The strain along [1-100] under uniaxial stress at which WMoSe2S2 (P-6m2) attains a chosen transverse strain

We ask at which strain along [1-100] under uniaxial stress the transverse strain of WMoSe2S2 (P-6m2) reaches −0.41 %, within 0.04 %, and answer this with PET-OMat-S+D3(BJ) calculations in UPET. Runs are available at -2, -1, +1 and +2 % and at no other settings.

A first run at −1 % returns 0.20 %. The value so far is too high. Since a crystal that is stretched in one direction usually shrinks across it, the next run moved to +1 %, which gave −0.19 %. Following a straight line through the two most recent runs, we expect the target around +2.1 %. At +2 %, the nearest available setting, we obtain −0.39 %. This is close enough to −0.41 % to satisfy the tolerance, and the search stops at this point.

The following table brings together each of these runs in the order they were made.

```
strain (%)  transverse strain (%)
−1                           0.20
1                           −0.19
2                           −0.39
```